At which pressure does the lattice parameter c of Ba2CuTeSe6 (I4/m) come to 12.266 Å, within 0.010 Å? This is determined from PBEsol calculations carried out in CP2K 2026.2. Within the present scheme, calculations are possible exclusively at 0, 0.5, 1 and 1.5 GPa.

Starting at 0 GPa, the calculation returns 12.498 Å. The current value is too high. It is known that pressure usually shortens the lattice parameters. The search therefore moves to 0.5 GPa, which yields 12.413 Å. From a linear estimate based on the last two runs, the target lies at about 1.36 GPa. The next run is therefore made at 1.5 GPa, the nearest available setting, and gives 12.263 Å. The target, 12.266 Å, is thus reached within the tolerance after three runs.

For reference, the runs described above are tabulated below in the sequence in which they were carried out.

| pressure (GPa) | c (Å) |
|---|---|
| 0 | 12.498 |
| 0.5 | 12.413 |
| 1.5 | 12.263 |